### Search over pressure for a set band gap of HgO (C2/c)

The question is which pressure brings the band gap of HgO (C2/c) to 3.194 eV, within 0.030 eV. Calculations with PBE0 in VASP 6.6.1 answer it. These calculations start from structures relaxed with HSE06+D3. The set of possible settings is limited to 0, 1.5, 3, 4.5 and 6 GPa.

The first run, at 4.5 GPa, gives 2.819 eV. The value is too low, and one run gives no direction. So the next run is at 3 GPa. It gives 3.008 eV. A straight line through the last two runs reaches the target near 1.5 GPa. The nearest available setting is 1.5 GPa. It gives 3.201 eV. This is within the tolerance. The search ends.